## Target density for Ba3BiN (Pm-3m): a search over the share of Ba replaced by Ca

I looked for the share of Ba replaced by Ca at which the density of Ba3BiN (Pm-3m) reaches 5.94 g/cm³, within 0.07 g/cm³, by calculating it with PET-OMAD-S in UPET. Only 0, 33.3, 66.7 and 100 % can be used as settings.

At 100 %, the first calculation yields 5.02 g/cm³. The value from the first run, taken at an end of the range, was too low. The settings left to try all lie on the same side of it. Of these, 66.7 % is next, with a result of 5.49 g/cm³.

A linear estimate from the last two points gives about 35 %, so I chose the nearest available setting, 33.3 %. This yields 5.97 g/cm³. The value is within the tolerance, so the search was complete after three runs.